## Target band gap for TiPbSO2 (P4mm): search over pressure

This search targets a band gap of 0.846 eV, within 0.050 eV, for TiPbSO2 (P4mm), varying the pressure. All runs use PBE in CP2K. Runs can be performed at 0, 5, 10 and 20 GPa, and at no other setting.

Run 1 is made at 5 GPa and gives 0.747 eV. The result falls short of the target. To establish the direction, a second run is made at 10 GPa. It gives 0.349 eV. The last step went in the wrong direction, so the next run is at 0 GPa, on the other side. It gives 1.015 eV. Neither 0 GPa nor 5 GPa gives a result within the tolerance of the target value, although the target of 0.846 eV lies between their results and no setting lies between them. The best available result is 0.747 eV, at 5 GPa. By linear interpolation, the target would be reached near 3.2 GPa.

Table of all runs, listed in the order in which they were carried out:

```
pressure (GPa)	band gap (eV)
5	0.747
10	0.349
0	1.015
```